### Finding a crystal with a chosen density among crystals of space group Pmm2

This search covers 12 crystals of space group Pmm2. The target is a density of 4.166 g/cm³, within 0.200 g/cm³, calculated with PET-OMAD-S in UPET for one candidate at a time.

For all candidates the mean atomic mass is known in advance, as listed here.

<table>
<tr><th>candidate</th><th>mean atomic mass (u)</th></tr>
<tr><td>Al6Sb3AsP2</td><td>55</td></tr>
<tr><td>Sr2VInS6</td><td>53</td></tr>
<tr><td>Hg7Pd</td><td>189</td></tr>
<tr><td>Na2Mg2CS</td><td>23</td></tr>
<tr><td>Ga5InAs6</td><td>76</td></tr>
<tr><td>TaNbSiGe</td><td>94</td></tr>
<tr><td>HfTi3Si8</td><td>46</td></tr>
<tr><td>TaNb5N6</td><td>61</td></tr>
<tr><td>Ti2TaAl5</td><td>51</td></tr>
<tr><td>SnGeSiC</td><td>58</td></tr>
<tr><td>In4As3P</td><td>89</td></tr>
<tr><td>AlCu6Pb</td><td>77</td></tr>
</table>

For crystals of space group Pmm2, previous results indicate that the density is mostly higher where the mean atomic mass is higher. Candidates are chosen accordingly. The calculation for Ti2TaAl5, the first candidate, gives a density of 5.435 g/cm³. As the value is above the target, HfTi3Si8 is tried next, having a lower mean atomic mass (46 u). It yields 5.249 g/cm³. The result exceeds the target, so the search turns to a lower mean atomic mass. With Na2Mg2CS, whose mean atomic mass is 23 u, the value is 1.869 g/cm³. Status: no match. Wanted mean atomic mass: between 23 u and 46 u, as inferred from the results so far and the search rule. Untried candidates in that range: none. Closest result: HfTi3Si8, 5.249 g/cm³.